## Which strain along [0001] under uniaxial stress brings SiC (P3m1) to the target mean nearest-neighbour distance?

Here we search for the strain along [0001] under uniaxial stress at which the mean nearest-neighbour distance of SiC (P3m1) equals 1.878 Å to within 0.002 Å, using PBEsol in GPAW 26.7.0. The workflow supports runs at -3.6, -2.4, -1.2 and 0 % and at no other settings.

Our first run is at 0 % and gives 1.888 Å. So far the result is too high. We know that stretching a crystal usually moves its atoms apart, and that points the search toward −2.4 %. The run with −2.4 % gave 1.865 Å. From a straight line through the two latest points, the target should lie near −1.0 %. At −1.2 %, the nearest available setting, we get 1.879 Å. That falls within the tolerance, which finishes the search after three runs.